At which biaxial strain in the (001) plane does the mean nearest-neighbour distance of LuH2 (fluorite) reach 2.153 Å, within 0.001 Å? This is answered by calculations with PBEsol in the unnamed code. We can perform runs at 0, +0.75, +1.5 and +2.25 %, but at no other settings.

We begin at 0 %, which yields 2.147 Å. The present result is too low, and stretching a crystal usually moves its atoms apart. This points to +0.75 % as the next setting. There the value comes out at 2.153 Å. The result lies close enough to the target of 2.153 Å, and the search stops after two runs.